### A wanted ionisation energy and where to find it among films with (100) faces that contain tellurium

We now ask which of 8 films with (100) faces that contain tellurium has an ionisation energy of 5.19 eV, within 0.04 eV, calculating the ionisation energy for one candidate at a time with PBEsol in the unnamed plane-wave code. The table below gives the band gap of every candidate, taken from earlier calculations.

```json
[
  {"candidate": "ZnCd4Te4Se(100)", "crystal structure": "I-4m2", "film": "9.0 Å", "band gap (eV)": 1.35},
  {"candidate": "GeSn4Te5(100)", "crystal structure": "I4", "film": "4.9 Å", "band gap (eV)": 0.23},
  {"candidate": "In2CuAgTe2Se2(100)", "crystal structure": "C2", "film": "12.2 Å", "band gap (eV)": 0.65},
  {"candidate": "Ag2GeTeS2(100)", "crystal structure": "Imm2", "film": "4.1 Å", "band gap (eV)": 1.15},
  {"candidate": "Pb3Te2S(100)", "crystal structure": "I4/mmm", "film": "8.9 Å", "band gap (eV)": 0.69},
  {"candidate": "KAgTe(100)", "crystal structure": "P4/nmm", "film": "14.2 Å", "band gap (eV)": 0.85},
  {"candidate": "Zn2CdTe3(100)", "crystal structure": "I-4m2", "film": "6.6 Å", "band gap (eV)": 1.44},
  {"candidate": "Zn4CdTeSe4(100)", "crystal structure": "Imm2", "film": "8.2 Å", "band gap (eV)": 1.55}
]
```

Earlier results for films with (100) faces that contain tellurium show that those with a larger band gap mostly have a higher ionisation energy, and this guides our choice among the candidates.

For the first candidate, In2CuAgTe2Se2(100), the ionisation energy comes to 4.97 eV. Since the value is too low, the search turns to a larger band gap, choosing KAgTe(100) (0.85 eV). It gives 3.55 eV. The rule of thumb fails for KAgTe(100), whose result lies further from the target, and this reminds us that the band gap is not the only influence. We carry on with the search. As the last result is too low, we pick Zn2CdTe3(100), whose band gap of 1.44 eV is larger, and find 5.17 eV. That falls within the tolerance, so the search ends here with this crystal after three runs.